This entry searches 9 crystals of space group Cm for one whose maximum zone-centre phonon frequency without LO shift is 776.8 cm⁻¹ to within 20.0 cm⁻¹. Candidates are calculated one after another with MACE-MPA-0+D3(BJ), using MACE.

Already known for all of them, the mean atomic mass is shown in the following table.

```
candidate	mean atomic mass (u)
Cd4HgSe5	104.51
Mn2CuSbSe4	76.38
W2TeSe2S	114.21
Cd4HgTe5	128.82
MgGe2SnN4	43.04
AlInO3	37.96
Cd4HgS5	81.05
BaSrTi2O6	41.67
KLaC2O6	29.80
```

Among crystals of space group Cm, a higher mean atomic mass has generally gone together with a lower maximum zone-centre phonon frequency without LO shift in earlier results, which helps to decide which candidate to try.

1. Starting with KLaC2O6, the calculation gives 1603.0 cm⁻¹.
2. To bring the result down, a crystal with a higher mean atomic mass is needed, and Cd4HgSe5, with a mean atomic mass of 104.51 u, gives 178.2 cm⁻¹.
3. By a linear estimate from the last two results, the target corresponds to a mean atomic mass near 73.12 u. The closest remaining candidate is Mn2CuSbSe4 (76.38 u), which yields 239.8 cm⁻¹.
4. That is too low, so a crystal with a lower mean atomic mass is chosen next: AlInO3, whose mean atomic mass is 37.96 u. It gives 767.7 cm⁻¹.

This result lies within the tolerance, and the crystal is the one sought.